Here we search for the biaxial strain in the (001) plane that gives Ba2TiSnO6 (Fm-3m) a density of 6.361 g/cm³, within 0.020 g/cm³. Each run is a calculation with PET-OMat-S in UPET 0.3.1. For this question, the runs are limited to -2.4, -1.2, 0, +1.2 and +2.4 %. Other settings cannot be computed here.

For a start, we try 0 %, which gives 6.419 g/cm³. Our result is too high, so we need to move the setting. We know that stretching a crystal usually lowers its density. That points us to +1.2 %, which gives 6.322 g/cm³. No setting hits the target of 6.361 g/cm³. It falls between the results for 0 % and +1.2 %, which sit next to each other, yet both miss by more than the tolerance. The nearest result comes from +1.2 %: 6.322 g/cm³. Drawing a straight line between the two gives an estimate of about +0.7 %.